# Screening of crystals that contain titanium for a set formation energy

PBEsol calculations in the unnamed plane-wave code are run one candidate at a time to find which of 10 crystals that contain titanium has a formation energy of -0.5545 eV/atom, within 0.0300 eV/atom.

For the candidates, earlier calculations provide the volume per atom listed here.

```
candidate    structure  volume per atom (Å³)
Ti6CoNi2W3        Cmmm                 14.30
Hf2Ti2NbC4N       Imm2                 10.98
Ti8Mo4CN3        P-3m1                 12.85
TiTaSi          P4/nmm                 16.21
TiIrSi2           Pmmm                 13.48
TiTa2NbN4         P3m1                 10.17
TiCuS2           P-3m1                 14.61
TiAlCoCu          P4mm                 12.65
TiNiGe           P-62m                 13.49
TiTaSi2          P-6m2                 15.12
```

Guiding the choice here is a trend from earlier results for crystals that contain titanium, in which a larger volume per atom mostly comes with a higher formation energy. The first candidate is Hf2Ti2NbC4N, with a formation energy of -1.0870 eV/atom. Since the result is too low, TiNiGe is chosen for its larger volume per atom (13.49 Å³). It gives -0.7205 eV/atom. The last two results, joined by a straight line, suggest a volume per atom near 14.63 Å³. Next is TiCuS2 (14.61 Å³), the closest remaining, with -0.9995 eV/atom. TiCuS2 moved the result away from the target. Volume per atom is evidently not the only factor, and the search continues. TiTaSi follows, as its volume per atom of 16.21 Å³ is larger and the last result was too low. The result is -0.5532 eV/atom. Here the result falls within the tolerance, identifying this crystal as the one looked for.